We determine the thickness of a film with (0001) faces at which the minimum direct gap of SiO2 (P3_121) reaches 5.543 eV within 0.010 eV, using HSE06@PBE calculations in GPAW 26.7.0. Crystal structures were relaxed beforehand with PBE. Calculations are available only at the following settings: 5.5, 7.4, 9.2 and 11 Å.

At 11 Å, the initial calculation yields 5.586 eV. With the first result, obtained at the end of the range, exceeding the target, the remaining candidates all lie on one side. 9.2 Å follows and yields 5.538 eV. As this is within tolerance of the target value, no further runs are needed.